We have 15 films with (110) faces, and we want the one whose electron affinity comes to 3.18 eV, give or take 0.20 eV. Each candidate gets its own r2SCAN calculation in VASP. Before any of this, the structures had already been relaxed with LDA. We start from what earlier calculations tell us about the band gap of each candidate:

```
candidate       crystal structure                     film  band gap (eV)
BP(110)                         –    8 Å, P at the surface           0.74
ZrSnS4(110)                  Imma                    7.6 Å           1.23
TiO2(110)                P4_2/mnm                   12.9 Å           2.47
CsAg2Cl3(110)                   –   8 Å, Ag at the surface           1.20
PbSe(110)               rock salt                   19.2 Å           0.33
CsCl(110)               CsCl type                    8.4 Å           5.24
B5As2P3(110)                    –   8 Å, As at the surface           0.65
CsKO(110)            half-Heusler                   11.7 Å           1.41
In5Sb3As2(110)                  –  11 Å, As at the surface           0.77
ScAlN2(110)                P4/mmm                   12.8 Å           1.59
RbBr(110)               CsCl type                   22.4 Å           4.72
CdO(110)              zinc blende                    3.5 Å           1.23
InSb(110)                       –  11 Å, Sb at the surface           0.80
SiO2(110)                  C222_1                    4.3 Å           6.40
HfO2(110)                  rutile                   13.5 Å           4.25
```

Among films with (110) faces, earlier results show that a larger band gap mostly comes with a smaller electron affinity. This guides which candidate we try next.

Our first choice is HfO2(110), and we get 3.42 eV. The result exceeds the target. The next choice, CsCl(110), has a larger band gap of 5.24 eV and gives 0.45 eV. The linear estimate from the last two results is a band gap of about 4.33 eV. We take RbBr(110) (4.72 eV), the closest one left, and get 0.75 eV. Here is where the search stops. The rule that guided us, together with everything computed so far, puts the band gap we need somewhere between 4.25 eV and 4.72 eV, and none of the remaining candidates lies in that range. The nearest result came from HfO2(110), with 3.42 eV, compared with the target of 3.18 eV.